To find the pressure that gives TiCoGe (P-62m) a maximum atomic spin moment of 0.609 μB within 0.007 μB, I ran r2SCAN calculations in VASP 6.6.1. Runs are possible only at 0, 2.5, 5 and 10 GPa.

Starting at 0 GPa gives 0.654 μB. With the first run at the limit of the range giving a value that was too high, every remaining setting lies on one side of it. Next in line was 5 GPa, which gave 0.569 μB. The linear estimate from the last two runs is about 2.6 GPa. The closest setting available is 2.5 GPa, giving 0.605 μB. The result is within the tolerance. The search is finished after three runs.